Candidates from a set of 11 crystals of two elements are calculated in turn, with GFN1-xTB in tblite 0.8.0, until one has a Young's modulus within 6.0 GPa of 87.0 GPa.

Values of the mean nearest-neighbour distance from earlier calculations are given below for all candidates.

| candidate | mean nearest-neighbour distance (Å) |
|---|---|
| Si3Sn (C2/m) | 2.45 |
| Nb7V (I4/mmm) | 2.83 |
| TiC (rock salt) | 2.14 |
| SiGe9 (Imm2) | 2.50 |
| CuBr (wurtzite) | 2.52 |
| Ge5Sn7 (Pmm2) | 2.63 |
| BN (P-6m2) | 1.45 |
| WS2 (R3m) | 2.42 |
| Si5Sn (Amm2) | 2.43 |
| ZrSe2 (I4_1/amd) | 2.62 |
| RuO2 (rutile) | 1.88 |

The choice is guided by earlier results for crystals of two elements. In these, a larger mean nearest-neighbour distance mostly accompanies a lower Young's modulus.

1. For the first candidate, BN, the calculated Young's modulus is 195.1 GPa.
2. The value lies above the target. Next comes RuO2, which has a larger mean nearest-neighbour distance, namely 1.88 Å, and gives 183.5 GPa.
3. The result exceeds the target. The next candidate should have a larger mean nearest-neighbour distance, and Si5Sn, at 2.43 Å, is chosen. It yields 89.1 GPa.

This crystal fulfils the condition. The search ends after three runs.